### Among crystals that contain tellurium: a crystal with a target lattice thermal conductivity at 300 K

A lattice thermal conductivity at 300 K of 6.68 W/(m K) is wanted, within 0.60 W/(m K). The candidates are 12 crystals that contain tellurium. Each is calculated in turn, with PET-MAD-S 1.6 in UPET. The mean atomic mass is already known for each candidate. It is listed below.

```
candidate	mean atomic mass (u)
Mg4Te3Se (P-4m2)	70
ZnTe (wurtzite)	96
Zn4Te2SeS (P3m1)	78
CsLaTe2 (R-3m)	132
Na2Te (antifluorite)	58
MgHg4Te5 (I-4m2)	146
ZnCd2Te3 (P3m1)	112
Al2HgTe4 (I-4)	109
Cu2SnTe3 (Imm2)	105
Rb2Te (antifluorite)	100
Cu2GeTe3 (Imm2)	97
MgTe (zinc blende)	76
```

Among crystals that contain tellurium, a higher mean atomic mass has mostly been found together with a lower lattice thermal conductivity at 300 K. The choice of candidates is guided by this. The search begins with MgTe. It gives 17.04 W/(m K). Too high a value is found. Next comes ZnCd2Te3, whose mean atomic mass is higher, at 112 u. The result is 4.67 W/(m K). The target is placed at a mean atomic mass of about 106 u by a straight line. The nearest candidate left is Cu2SnTe3, with 105 u. It gives 7.05 W/(m K). This crystal is accordingly the one looked for, and no further crystals are examined.